InP (wurtzite): setting the band gap by adjusting the thickness of a film with (10-10) faces

The aim was a band gap of 0.971 eV for InP (wurtzite), within 0.040 eV, by adjusting the thickness of a film with (10-10) faces. All runs were PBE calculations in GPAW. I should mention that I'm limited to 3.6, 7.3, 10.9 and 14.6 Å, and runs at any other setting aren't possible.

Starting at 14.6 Å, I obtained 0.850 eV.

The first run used a setting at one end of the range, and its result was too low. That leaves only the settings on one side, so I tried 10.9 Å next, which gave 0.967 eV. That falls within the tolerance, so no further runs were needed.